**A target formation energy among crystals that contain zinc**

Task: among 15 crystals that contain zinc, find one whose formation energy is -1.22 eV/atom, within 0.07 eV/atom. The formation energy comes from MACE-MPA-0 calculations in MACE 0.3.16, done one at a time.

For each candidate, the volume per atom is already known from previous calculations. The table lists these values.

| candidate | volume per atom (Å³) |
|---|---|
| ZnGeO3 (Cm) | 11.42 |
| ZnCo2S4 (spinel) | 16.04 |
| MgZnAs2O7 (C2) | 12.31 |
| Mg2Zn3CdO6 (C2) | 12.98 |
| Zn2CdO3 (P31m) | 13.82 |
| Zn3CdS4 (P-43m) | 21.60 |
| ZnCd2SnO4 (P3m1) | 16.19 |
| MgZn2Cd2Te5 (C2/m) | 26.71 |
| Zn5HgSe3S3 (P3m1) | 23.07 |
| ZnSiH2O4 (Pm) | 7.80 |
| ZnPb2N2 (I4/mmm) | 18.93 |
| Zn4PbTe4Se (R3m) | 31.39 |
| TiZnCu2S4 (I-42m) | 19.51 |
| Zn3HgS4 (Cm) | 21.84 |
| Mn3ZnC (Pm-3m) | 11.56 |

Earlier results for crystals that contain zinc show that those with a larger volume per atom mostly have a higher formation energy. This guides the choice of the next candidate.

The first candidate is ZnPb2N2. Its formation energy comes out as 0.47 eV/atom. That is too high, so the next candidate has a smaller volume per atom: ZnSiH2O4, with 7.80 Å³. It gives -1.81 eV/atom. Joining the last two results by a straight line suggests a volume per atom of about 10.68 Å³. ZnGeO3, at 11.42 Å³, is the nearest remaining candidate and gives -1.58 eV/atom. The last two results, on a straight line, point to a volume per atom of about 17.09 Å³. Among those left, ZnCd2SnO4 is closest with 16.19 Å³. Its result is -1.19 eV/atom. This is the crystal the search was aiming for.